A wanted maximum zone-centre phonon frequency without LO shift among crystals that contain titanium

The search is among 14 crystals that contain titanium. The target is a maximum zone-centre phonon frequency without LO shift of 793.4 cm⁻¹, within 20.0 cm⁻¹. Calculations are made singly, with PET-OMat-S in UPET 0.3.1.

Earlier work provides mean nearest-neighbour distance for each candidate, as listed in the following table.

```
candidate,mean nearest-neighbour distance (Å)
TiCoCuPd (P4mm),2.5480
Ti3TaO8 (Cmmm),1.9877
Zr6TiN7 (R-3m),2.2685
Zr3Ti2Al (R32),3.0070
Ti3Ga (P6_3/mmc),2.7955
PbTiO3 (P6_3/mmc),2.0881
TiNi2IrSi8 (Cmmm),2.3823
HfTiAg (I4mm),2.8938
TiGe3 (Pm-3n),2.6547
Ti4Ni3P8 (P-4m2),2.3782
Ti4PdPt3Si8 (Pm),2.4787
Ti2TaNbAl12 (Pmmm),2.7194
Ti4PdSi (P-6m2),2.5633
Ti3Nb2N5 (Immm),2.1304
```

The choice is guided by earlier results for crystals that contain titanium. In these, a larger mean nearest-neighbour distance mostly went with a lower maximum zone-centre phonon frequency without LO shift. For HfTiAg, taken first, a maximum zone-centre phonon frequency without LO shift of 235.0 cm⁻¹ is found. Too low a value is found. Next comes PbTiO3, whose mean nearest-neighbour distance is smaller, at 2.0881 Å. The result is 803.9 cm⁻¹. The target of 793.4 cm⁻¹ is met by this crystal. The search stops here.